## Crystals of space group Pm with a chosen longitudinal speed of sound

This entry searches 14 crystals of space group Pm for one with a longitudinal speed of sound of 4.094 km/s, within 0.100 km/s. Each candidate is calculated in turn with PET-OMat-S in UPET.

For each candidate, the mean nearest-neighbour distance is known from earlier calculations:

| candidate | mean nearest-neighbour distance (Å) |
|---|---|
| AlGa2In3Te4S4 | 2.590 |
| Al2AsP | 2.414 |
| AlGa2In3P6 | 2.446 |
| Ga3In3SbAsP4 | 2.489 |
| Hf2NbNiSi4 | 2.474 |
| GaB3Sb2AsP | 2.153 |
| V2Pd2Si3Ge | 2.450 |
| Zr2TiNiSi4 | 2.512 |
| MgZn3Te2SeS | 2.504 |
| Mg2Zn2Cd4Te5Se3 | 2.665 |
| CdHg5Se6 | 2.707 |
| Si5Ge6Sn | 2.435 |
| Cs4Sn3PbI12 | 3.328 |
| Pd3Pt3SiGe2 | 2.487 |

As a guide, earlier results show that crystals of space group Pm with a larger mean nearest-neighbour distance mostly have a lower longitudinal speed of sound.

Starting with Hf2NbNiSi4, the calculation gives 4.946 km/s.

That is too high, so the next candidate has a larger mean nearest-neighbour distance: Mg2Zn2Cd4Te5Se3, with 2.665 Å. It gives 3.469 km/s.

The last two results, joined by a straight line, suggest a mean nearest-neighbour distance of about 2.584 Å. Next is therefore AlGa2In3Te4S4, at 2.590 Å, the nearest remaining candidate, giving 2.986 km/s.

The result for AlGa2In3Te4S4 moved away from the target, against the rule of thumb, so the mean nearest-neighbour distance is not all that counts. The search goes on. Since the result is below the target, a crystal with a smaller mean nearest-neighbour distance comes next. Pd3Pt3SiGe2, at 2.487 Å, gives 4.066 km/s.

So this is the crystal in question, and the search stops after four runs.